### Crystals that contain bismuth screened for a target minimum direct gap

Among 8 crystals that contain bismuth, one is sought with a minimum direct gap of 1.503 eV, within 0.080 eV. Since each minimum direct gap must be calculated with LDA in GPAW 26.7.0, the candidates are taken one by one. Structural relaxation was carried out beforehand, with r2SCAN.

The mean atomic mass is already known for each candidate and is listed below.

| candidate | structure | mean atomic mass (u) |
|---|---|---|
| Ge2Bi2Te4S | Cm | 122.9 |
| NaTi2BiO6 | P4/mmm | 42.4 |
| TiCoBi | half-Heusler | 105.3 |
| Mg2BiSb3O12 | Cmm2 | 45.3 |
| KMgBiH6 | P3m1 | 30.9 |
| Ca2Mg4Bi3Sb | P3m1 | 92.6 |
| ScInBi2O6 | R3 | 67.4 |
| Bi2TeO6 | Cmce | 71.3 |

For crystals that contain bismuth, earlier results indicate that a higher mean atomic mass mostly goes with a smaller minimum direct gap, and the choice of candidates is guided by this.

The calculation for ScInBi2O6, the first candidate, yields 3.160 eV. The result exceeds the target. The next candidate therefore has a higher mean atomic mass: Ge2Bi2Te4S (122.9 u), which gives 0.553 eV. The last two results indicate, by a linear estimate, a mean atomic mass of roughly 102.7 u. Among those left, TiCoBi with 105.3 u is nearest, and its result is 1.582 eV. This agrees with the target of 1.503 eV within the tolerance, which identifies the crystal sought after three runs.